At which biaxial strain in the (001) plane does the in-plane stress of SiGe2C (P-4m2) reach 5.07 GPa, within 0.50 GPa? You answer this with PET-OMat-S calculations in UPET. Only the settings -3, -1.5, +1.5 and +3 % are available for runs.

At −3 %, the first calculation yields −5.37 GPa. The current value is too low. From physics we know that more stretching needs more tensile stress, so −1.5 % is the sensible next choice. It yields −2.67 GPa.

The last two runs, joined by a straight line, suggest about +2.8 %. The closest available choice is +3 %, and it yields 5.18 GPa. That meets the target within the tolerance. The search ends here, after three runs.

The table below lists every run described above, in the order in which they were made.

| strain (%) | in-plane stress (GPa) |
|---|---|
| −3 | −5.37 |
| −1.5 | −2.67 |
| 3 | 5.18 |